The question addressed here is at which biaxial strain in the (001) plane the minimum optical phonon frequency of Y2TeO2 (I4/mmm) equals 67 cm⁻¹ to within 1 cm⁻¹. Calculations with PBEsol in VASP are used to answer it. The available runs are restricted to the settings -1, 0, +1 and +2 %.

A first calculation at 0 % gives 72 cm⁻¹.

The value is too high, but one run alone does not indicate the direction of change, so a second run follows at +2 %, giving 61 cm⁻¹.

From the last two runs, a linear estimate puts the target at approximately +0.9 %. The next run is therefore at +1 %, the nearest setting available, and gives 67 cm⁻¹.

The result agrees with the target of 67 cm⁻¹ within the tolerance, so no further run is needed.